**Search for a target Fermi velocity among crystals with the wurtzite structure**

Among 10 crystals with the wurtzite structure, a crystal with a Fermi velocity of 5.32 ×10⁵ m/s, within 0.08 ×10⁵ m/s, is sought. Candidates are calculated one after another with r2SCAN, using GPAW 26.7.0. For each candidate, the volume per atom has already been calculated. The values are as follows.

| candidate | volume per atom (Å³) |
|---|---|
| WP | 16.41 |
| WAs | 17.53 |
| WC | 12.51 |
| InS | 27.43 |
| PtS | 18.88 |
| WN | 11.67 |
| RuAs | 20.09 |
| GaSi | 21.59 |
| PdO | 12.35 |
| PdTe | 26.16 |

The choice of the next candidate is guided by earlier results for crystals with the wurtzite structure, in which a larger volume per atom is mostly accompanied by a higher Fermi velocity. The first crystal taken up is PtS, and its Fermi velocity is found to be 4.45 ×10⁵ m/s. To bring the result up, a candidate with a larger volume per atom is needed. The next calculation is for GaSi, with a volume per atom of 21.59 Å³, and gives 9.04 ×10⁵ m/s. A linear estimate through the last two points indicates a volume per atom of about 19.39 Å³ for the target. The remaining candidate nearest to this is RuAs, at 20.09 Å³, which gives 5.31 ×10⁵ m/s. This lies within the tolerance, and the crystal is accordingly the one being looked for.